This section determines the pressure at which the lattice parameter a of BaSi2 (P6/mmm) reaches 4.0657 Å, within 0.0020 Å. The answer is obtained from PBEsol calculations in VASP. The available runs are restricted to the settings 0, 0.5, 1, 1.5 and 2 GPa.

The first run, at 0 GPa, gives 4.1020 Å. As the current value is too high and pressure usually shortens the lattice parameters, the search moves to 1 GPa. The result there is 4.0821 Å. The last two results, joined by a straight line, reach the target at roughly 1.82 GPa. At 2 GPa, the nearest available setting, the result is 4.0648 Å. The value is within the tolerance of the target, so the search stops here, after three runs in total.